Finding the biaxial strain in the (111) plane that gives VNiSi (half-Heusler) a set maximum atomic spin moment

The task: find the biaxial strain in the (111) plane that gives VNiSi (half-Heusler) a maximum atomic spin moment of 0.94 μB, within 0.01 μB. We calculate with LDA in CP2K 2026.2. All structures are first relaxed with PBEsol. Only then do we compute the values. The runs exist for 0, +1.5, +3 and +4.5 %, and for no other settings.

At +3 % the calculation gives 0.90 μB. The value is too low. One run does not show which way to go, so we try +4.5 %. It gives 0.93 μB. This meets the target of 0.94 μB. The search ends.